Selection of a crystal with a chosen bulk modulus from crystals that contain boron

The search concerns 16 crystals that contain boron. The aim is to find one with a bulk modulus of 56.1 GPa ± 5.0 GPa, calculating the candidates one at a time with PET-MAD-S 1.6 in UPET 0.3.1.

Earlier calculations give the formation energy for every candidate. The values are as follows.

| candidate | formation energy (eV/atom) |
|---|---|
| InBSbP (R3m) | 0.012 |
| LaWB4 (Cmmm) | −0.520 |
| InBSbN (R3m) | 0.006 |
| ScHfB2 (Pmc2_1) | −0.716 |
| HfTiB2 (Pmc2_1) | −0.879 |
| InB2N3 (Cmc2_1) | −0.686 |
| LuB2C2 (P4/mbm) | −0.539 |
| AlB3Sb2P2 (Amm2) | 0.110 |
| GaBSbP (P3m1) | −0.106 |
| GaB3P4 (Cm) | −0.336 |
| Y2GaBP4 (Pm) | −0.824 |
| InBBiAs (R3m) | 0.221 |
| LaCd2Ru2B (P4/mmm) | −0.197 |
| AlInBSb3 (Cm) | 0.067 |
| InBSbAs (R3m) | 0.100 |
| Ga2InB3As2P4 (P1) | −0.077 |

In earlier results for crystals that contain boron, the formation energy and the bulk modulus mostly move in opposite directions: a higher formation energy comes with a lower bulk modulus. The search uses this. Starting with LaCd2Ru2B, the result is 128.1 GPa. The value lies above the target. Next comes InBBiAs, which has a higher formation energy, namely 0.221 eV/atom, and gives 59.1 GPa. The search is complete. This crystal is the one that was looked for.